## Finding the share of O replaced by Se at which LuVO4 (I4_1/a) reaches a given distance to the site's neighbours

At which share of O replaced by Se does the distance to the site's neighbours of LuVO4 (I4_1/a) come to 2.220 Å, to within 0.010 Å? We answer this question with HSE06 calculations in the unnamed plane-wave code. Only the settings 0, 3.12, 6.25 and 12.5 % may be used for runs. Intermediate values are not accessible.

A first calculation at 6.25 % gives a value of 2.252 Å. Because the value is too high and its dependence on the setting is not yet known, a second run follows at 0 %. It gives 1.710 Å. Between 0 % and 6.25 % the target must be crossed. Accordingly we calculate at 3.12 % and find 2.219 Å. This meets the target: at 3.12 % the value is 2.219 Å, which agrees with 2.220 Å within the tolerance. In all, three runs were needed. For reference, interpolation between the runs gives about 3.21 % as the setting for exactly 2.220 Å.

The table that follows records each of the preceding runs, listed in the order in which they were carried out.

| share replaced (%) | mean distance to neighbours (Å) |
|---|---|
| 6.25 | 2.252 |
| 0 | 1.710 |
| 3.12 | 2.219 |